Which of 11 crystals of space group P4mm has a net spin moment per atom of 1.20 μB, within 0.07 μB? The net spin moment per atom is calculated for one candidate at a time, with PBEsol in GPAW.

The density of states near the Fermi level of each candidate is known from earlier calculations and is listed below.

| candidate | DOS within 0.2 eV of the Fermi level (states/eV per atom) |
|---|---|
| AlCoCu2 | 0.51 |
| GaCoCu2 | 0.53 |
| MnFe2Co5Pt2 | 0.96 |
| Fe3CoNiPd | 1.01 |
| Ti2Nb2Cu5Ag | 0.74 |
| Co3Ni3Ru2 | 1.58 |
| Al2CoCu | 0.42 |
| Ti2CoCu | 1.05 |
| CoNiPtRu3 | 1.35 |
| CrFeCu2Sb2 | 0.91 |
| InCoCu2 | 0.73 |

Earlier results indicate that, for crystals of space group P4mm, the net spin moment per atom is mostly larger where the density of states near the Fermi level is higher. The choice of candidates follows this pattern.

For Fe3CoNiPd, the first candidate, the calculated net spin moment per atom is 1.82 μB. Too high. A lower density of states near the Fermi level should help, so InCoCu2 (0.73 states/eV per atom) comes next and yields 0.16 μB. Next comes CrFeCu2Sb2, whose density of states near the Fermi level of 0.91 states/eV per atom is closest to the linear estimate of 0.91 states/eV per atom. Its result is 1.01 μB. A linear estimate from the last two results places the target near a density of states near the Fermi level of 0.95 states/eV per atom. The closest remaining candidate is MnFe2Co5Pt2 (0.96 states/eV per atom), which yields 1.69 μB. No match was found. The expected density of states near the Fermi level lies between 0.91 states/eV per atom and 0.96 states/eV per atom, based on the results collected and on the rule that steered the search. None of the candidates not yet tried falls inside this interval. The one that came closest was CrFeCu2Sb2, with 1.01 μB.